Calculations with PBEsol in VASP 6.6.1 determine the share of Mo replaced by Mn at which the lattice parameter a of MoC (WC type) comes to 2.869 Å, within 0.003 Å. Calculations are available only at 0, 5.56, 12.5 and 25 %.

At 0 %, the first result is 2.893 Å. With the first run at an extreme setting giving too high a value, the search can continue on one side only. It continues with 5.56 %, which gives 2.882 Å. By a straight line through the last two results, the target lies at about 12.1 %. Run at the nearest setting, 12.5 %: 2.869 Å. The target 2.869 Å is met within the tolerance, which ends the search after three runs.